## Finding a crystal with a set ionisation energy among films with (100) faces

The aim is to find, among 8 films with (100) faces, a crystal with an ionisation energy of 7.23 eV, to within 0.10 eV. Each candidate is calculated in turn with PBEsol in CP2K. For each candidate, the band gap is already known from earlier calculations:

```
candidate       crystal structure                    film  band gap (eV)
HfO2(100)                       –   8 Å, O at the surface            4.1
Ge5C(100)                   I-4m2         3.7 Å, H-capped            0.6
In3Sb2As(100)               I-4m2                   4.5 Å            0.8
Al5AsP4(100)                  I-4                  17.4 Å            0.5
SnO2(100)                  rutile                  11.9 Å            1.5
LaZnSbO(100)                    –  8 Å, Sb at the surface            0.4
HfGeO4(100)                  Cmmm                  12.9 Å            1.0
Pb4TeSe2S(100)               C2/m                  21.3 Å            0.6
```

For films with (100) faces, earlier results show band gap and ionisation energy mostly rising together: a larger band gap usually means a higher ionisation energy. I pick candidates accordingly.

The first candidate is Ge5C(100), and its ionisation energy comes out as 4.27 eV. The result is below the target. Next is HfO2(100), whose band gap is larger at 4.1 eV. It gives 7.19 eV. That puts it within the tolerance of the target, so this is the crystal sought, found after two runs.